The lattice parameter a of TiPtGe (half-Heusler) as a function of pressure: locating the target

This part of the work searches over pressure for TiPtGe (half-Heusler) until its lattice parameter a matches 5.83 Å to within 0.01 Å, using r2SCAN+SOC calculations in VASP 6.6.1. We can carry out the calculations at 0, 3, 6 and 12 GPa, and at no other settings.

Starting from 0 GPa, we get 5.95 Å. Our current value is too high, and pressure usually shortens the lattice parameters. That tells us which side to search, so the next setting was 3 GPa, giving 5.91 Å. Right direction, not far enough yet. Going on to 6 GPa, we get 5.88 Å. From the last two points, a straight line hits the target at roughly 11.0 GPa. The closest setting on offer is 12 GPa, with a result of 5.83 Å. This meets the target of 5.83 Å within the tolerance, and the search is finished.